**In search of the right pressure: the lattice parameter a of HfSi3GeSnN8 (Pm)**

Using PBE in VASP, I looked for the pressure at which the lattice parameter a of HfSi3GeSnN8 (Pm) equals 7.9291 Å to within 0.0080 Å. The settings available to me were limited to 0, 1.5, 3, 4.5 and 6 GPa.

I began with 0 GPa, which gives 8.0073 Å. So far the value was too high. It is well established that pressure usually shortens the lattice parameters, so the next setting to try was 3 GPa, and it gave 7.9235 Å. This falls within the tolerance, and I stopped there.